Finding the pressure that gives ZrTi3O8 (P-4m2) a target mean nearest-neighbour distance

At which pressure does the mean nearest-neighbour distance of ZrTi3O8 (P-4m2) come to 1.9409 Å, within 0.0020 Å? Calculations with PBE in VASP 6.6.1 answer the question. For this question, the data set offers runs at 0, 4, 8, 12 and 16 GPa and nowhere else.

The first run, at 0 GPa, gives 1.9818 Å. So far the result is too high. Because pressure usually brings the atoms closer together, the next run uses 8 GPa and obtains 1.9559 Å.

From a linear estimate through the last two points, the target lies near 12.6 GPa. We take 12 GPa, the nearest setting, and get 1.9450 Å. The result approaches the target but stops short, so we push on to 16 GPa and get 1.9352 Å. The search ends without a match. The target of 1.9409 Å lies between the results for the neighbouring settings 12 GPa and 16 GPa, yet both miss the tolerance. Of the two, 12 GPa comes closest with 1.9450 Å. Linear interpolation puts the target at roughly 13.7 GPa.